## The biaxial strain in the (100) plane at which WMoS4 (Cm) reaches a given band gap

This part of the data set asks at which biaxial strain in the (100) plane the band gap of WMoS4 (Cm) reaches 1.00 eV, within 0.01 eV. The answer comes from calculations with PBE in CP2K. Structural relaxation was done beforehand with r2SCAN+D3(BJ), and the values here were calculated on those structures. The settings covered by the runs are -3.6, -2.4, -1.2 and 0 %. No other settings can be checked with this data.

The first run, at 0 %, gives 0.96 eV.
The first run used a setting at one end of the available range, and its value came out too low. Only settings on one side of it remain, so the next run uses -2.4 %. It gives 1.05 eV.
Drawing a straight line through the last two results puts the target near -1.1 %. The closest setting that can be used is -1.2 %, and it gives 1.00 eV.
That lies close enough to the target of 1.00 eV, so no further runs are needed.